To find a density of states near the Fermi level of 1.232 states/eV per atom, within 0.040 states/eV per atom, among 12 crystals that contain tungsten, we evaluate the candidates one at a time with PBEsol in ABINIT. The table below collects the volume per atom of every candidate, taken from earlier calculations.

```
candidate  structure  volume per atom (Å³)
TiW3N4         P-6m2                   9.8
ReW        CsCl type                  15.2
TiTaW2          Pmmm                  16.1
WB          I4_1/amd                  10.3
HfTiWN3         P3m1                  10.2
TaWN2          P-6m2                  10.3
W2SiC          P-6m2                  12.4
VWN2           P-6m2                   9.3
ZrTi2WN4       P-3m1                  10.3
ZrAlWC        P6_3mc                  14.7
TiAlWMo        F-43m                  15.3
AuW        CsCl type                  16.4
```

Among crystals that contain tungsten, a larger volume per atom mostly goes with a higher density of states near the Fermi level, as earlier results show. The search uses this to pick candidates.

The search starts with WB, whose density of states near the Fermi level comes out at 0.306 states/eV per atom.

That is too low, so the next candidate has a larger volume per atom: AuW, at 16.4 Å³. It gives 1.265 states/eV per atom.

This meets the target of 1.232 states/eV per atom, so this crystal is the one sought.